Finding the biaxial strain in the (11-20) plane that gives AuPd (R-3m) a target density

I searched for the biaxial strain in the (11-20) plane that gives AuPd (R-3m) a density of 15.5 g/cm³, accepting a deviation of 0.1 g/cm³. All runs used PBEsol with VASP. Calculations can only be run at the following settings: -3, -1.5, 0, +1.5 and +3 %.

At 0 %, the calculation gives 16.0 g/cm³. Because stretching a crystal usually lowers its density, and the current value is too high, the appropriate next step is +3 %. The run there gives 15.5 g/cm³. This agrees with 15.5 g/cm³ within the tolerance, so no further runs are needed.